The question is which of 8 scandium-doped crystals has a substitution energy of 2.480 eV, within 0.050 eV. The substitution energy is calculated with LDA in VASP, one candidate at a time.

For reference, the table gives the change in volume per atom of all candidates. The numbers are from earlier calculations.

| candidate | crystal structure | defect | change in volume (%) |
|---|---|---|---|
| ZrCo2 | cubic Laves | Sc-doped, cell of 24 atoms | −0.4 |
| Sr3Ca2O5 | C2/m | Sc-doped, cell of 30 atoms | −3.4 |
| La3YAs4 | I4/mmm | Sc-doped, cell of 32 atoms | −0.7 |
| ZrHfN2 | P-3m1 | Sc-doped, cell of 32 atoms | −0.4 |
| CaZrO3 | P3m1 | Sc-doped, +2% biaxial strain in the (0001) plane, cell of 30 atoms | 0.2 |
| YAg2 | I4/mmm | Sc-doped, cell of 27 atoms | −1.3 |
| ZrHf2Al | Pmm2 | Sc-doped, cell of 32 atoms | 0.2 |
| HfC | rock salt | Sc-doped, cell of 32 atoms | 0.0 |

Earlier results for scandium-doped crystals show a trend. Those with a larger change in volume per atom mostly have a higher substitution energy. This trend guides the choice of candidates. The first candidate is Sc-doped ZrCo2. Its substitution energy comes out as −0.111 eV. This is too low. So a crystal with a larger change in volume per atom is next: Sc-doped CaZrO3, with 0.2 %. It gives 2.478 eV. The result is within the tolerance of the target. This crystal is the answer, found after two runs.